This section searches for the biaxial strain in the plane normal to [111] at which CdTe (zinc blende) has a pressure of -0.78 GPa, within 0.05 GPa. The runs use r2SCAN in the unnamed code. At present, the runs are limited to +0.42, +0.83, +1.25, +1.67, +2.08 and +2.5 %.

At +0.83 %, the starting run gives -0.39 GPa. So far the result is too high, and stretching a crystal lowers the pressure in it. This points to +2.08 % as the next setting. It gives -0.95 GPa. Drawing a straight line through the last two results puts the target near +1.70 %. The closest setting on offer, +1.67 %, gives -0.77 GPa. Since this lies within the tolerance of the target, no further runs are needed.